The task is to find the share of I replaced by Cl at which CuI (zinc blende) has a lattice parameter a of 5.43 Å. A result within 0.03 Å counts. We use PBEsol in Quantum ESPRESSO. The answer must come from the settings we can actually run. Those are 0, 25, 75 and 100 %, and only those.

Our starting point is 0 %. There the value is 5.93 Å.

The first run sat at the edge of the available settings. Its result was too high, so every remaining candidate lies on one side. We try 75 % and get 5.45 Å. That is within the tolerance, so the search ends.